# Matching a wanted density of states near the Fermi level within films that contain zirconium

Which of these 13 films that contain zirconium comes to a density of states near the Fermi level of 0.72 states/eV per atom, within 0.03 states/eV per atom? Each is calculated in turn with PBEsol using VASP. Known from earlier work, the mean nearest-neighbour distance of each candidate is shown below.

| candidate | crystal structure | film | mean nearest-neighbour distance (Å) |
|---|---|---|---|
| ZrHfCN(110) | P4/mmm | 4.6 Å | 2.2018 |
| Zr2Hf2C3N(11-20) | R-3m | 4.9 Å | 2.2338 |
| Zr2CN(11-20) | R-3m | 6.5 Å | 2.1524 |
| ZrN(001) | rock salt | 6.8 Å | 2.2142 |
| ZrTa2C3(001) | I4/mmm | 6.8 Å | 2.1874 |
| ZrTi2(10-10) | P6/mmm | 16.1 Å | 2.7362 |
| CsZr2As2(100) | I4/mmm | 9.1 Å | 2.8588 |
| ZrHfSi2(010) | Pmc2_1 | 15.7 Å | 2.5602 |
| ZrHf2C3(001) | Immm | 19.6 Å | 2.2672 |
| ZrPt(001) | – | 8 Å, Pt at the surface | 2.6814 |
| ZrTe(010) | Pnma | 5.6 Å | 2.8063 |
| Zr4SN4O(001) | – | 8 Å, S at the surface | 2.1168 |
| Zr3PN2(10-10) | – | 8 Å, P at the surface | 2.3153 |

For films that contain zirconium, previous calculations show a trend: the mean nearest-neighbour distance and the density of states near the Fermi level mostly rise together. A larger mean nearest-neighbour distance therefore suggests a higher density of states near the Fermi level. First comes ZrHfCN(110), whose density of states near the Fermi level is 0.34 states/eV per atom. The last value is too low. A larger mean nearest-neighbour distance points to ZrPt(001), at 2.6814 Å, which gives 0.81 states/eV per atom. A straight line through the last two results puts the target at a mean nearest-neighbour distance of about 2.5896 Å. Of the remaining candidates, ZrHfSi2(010) comes nearest, with 2.5602 Å, and it gives 0.57 states/eV per atom. No crystal meeting the condition was found in three runs. Taken together with the guiding rule, the results narrow the wanted mean nearest-neighbour distance to the interval between 2.5602 Å and 2.6814 Å. The untried candidates all lie outside it, so the search ends. The closest value obtained was 0.81 states/eV per atom, for ZrPt(001).